The aim is to find the pressure at which the lattice parameter c of Sn2AsI (R-3m) equals 21.832 Å, within a tolerance of 0.030 Å. The calculations use LDA in VASP 6.6.1. The set of settings at which calculations were possible is limited to 0, 1.5, 3 and 6 GPa.

The first calculation, at 0 GPa, gives 22.209 Å. Given that the present result is too high, and given that pressure usually shortens the lattice parameters, the appropriate next setting is 3 GPa. It gives 21.834 Å. This lies within the tolerance around the target of 21.832 Å, and the search ends after two runs.